### Finding the strain along [0001] under uniaxial stress for a target transverse strain in Ti8C5 (R-3m)

The question is at which strain along [0001] under uniaxial stress the transverse strain of Ti8C5 (R-3m) reaches 0.132 %, within 0.030 %. Calculations with PBE in VASP answer it. The available settings are limited to -1.5, -0.75, +0.75 and +1.5 %.

The first setting tried is +0.75 %. The calculation gives -0.132 %.

At this point the value is too low. The relevant fact is that a crystal that is stretched in one direction usually shrinks across it. This points to -1.5 % as the next setting. The run gives 0.283 %.

A straight line through the two latest runs suggests about -0.68 %. The run is made at -0.75 %, the closest available setting. It gives 0.138 %.

The result falls inside the tolerance. The search is complete.